To find the pressure that brings the lattice parameter c of BaMoO4 (I4_1/a) to 12.072 Å (tolerance 0.050 Å), we ran a series of LDA calculations in GPAW. Only the settings 0, 3, 6 and 12 GPa are accessible in the present set of runs.

A first calculation at 0 GPa results in 12.418 Å.

At this stage the result was too high. It is known that pressure usually shortens the lattice parameters, so 6 GPa was chosen next, giving 11.954 Å.

Bracketed between 0 GPa and 6 GPa, the target was approached with a run at 3 GPa, which gives 12.181 Å.

No setting reached the target of 12.072 Å. The neighbouring settings 3 GPa and 6 GPa bracket it, but neither result lies within the tolerance. The closest is 3 GPa, with 12.181 Å, and linear interpolation between the two results places the target at about 4.4 GPa.